**Screening crystals that contain tin by elastic constant C11**

The search asks which of 13 crystals that contain tin has an elastic constant C11 of 326 GPa, within 10 GPa. The elastic constant C11 is calculated with SevenNet-0 in SevenNet 0.13.0, one candidate at a time. Earlier calculations give the mean nearest-neighbour distance of each candidate, and these values are listed in the following table.

\begin{tabular}{lr}
\hline
candidate & mean nearest-neighbour distance (Å) \\
\hline
Cu2GeSnO6 (R3) & 1.9344 \\
SnPbB2O6 (R-3) & 1.5769 \\
Nb4NiSn (P4/mcc) & 2.6125 \\
GeSn (zinc blende) & 2.6910 \\
Sr2NbSnO6 (P4/mmm) & 2.2220 \\
HgSnCO (R3m) & 2.1250 \\
ZnCdSn2O4 (P4/mmm) & 2.4108 \\
ZnSnO3 (R3c) & 2.0356 \\
Mg2SiSnO6 (R3) & 1.9007 \\
Ge5SnPb4 (I-4m2) & 2.7690 \\
Ca6SnPbO2 (Fm-3m) & 2.6314 \\
Sn2Sb2O7 (Fd-3m) & 2.1452 \\
SiSnC2 (R3m) & 1.9976 \\
\hline
\end{tabular}

For crystals that contain tin, earlier results show that the mean nearest-neighbour distance and the elastic constant C11 mostly move in opposite directions, with a larger mean nearest-neighbour distance usually meaning a lower elastic constant C11. This pattern guided which candidates were tried. Calculating Sn2Sb2O7 first yields an elastic constant C11 of 260 GPa. Since the value lies below the target, the search moves to a smaller mean nearest-neighbour distance and takes Mg2SiSnO6 (1.9007 Å), which yields 320 GPa. This crystal is the one that was looked for, and the search stopped here.